Which of 13 crystals of space group Immm has a density of 4.70 g/cm³, within 0.30 g/cm³? We calculate the density for one candidate at a time with PBE in GPAW.

The following table gives the mean atomic mass of the candidates, known before the search.

| candidate | mean atomic mass (u) |
|---|---|
| ZrNb2O6 | 41.4 |
| Ta2VC3 | 74.8 |
| Pb5Se2S3 | 129.0 |
| Mg2CuO3 | 26.7 |
| GaSb | 95.7 |
| Ti3GeO8 | 28.7 |
| Zn3Ga | 66.5 |
| Pt2Mo | 162.0 |
| Co2MoB4 | 36.7 |
| Cd3TeSe2 | 103.8 |
| TiSn3O8 | 44.3 |
| ZrHfGe2S8 | 56.0 |
| Zr2TiO6 | 36.3 |

The choice follows a trend in earlier results for crystals of space group Immm: where the mean atomic mass is higher, the density is mostly higher as well.

First, we calculate Pt2Mo and obtain 17.52 g/cm³. To bring the result down toward the target, we choose a lower mean atomic mass: Mg2CuO3 with 26.7 u, giving 4.58 g/cm³. With 4.58 g/cm³, Mg2CuO3 falls within the tolerance, and the search stops after two runs.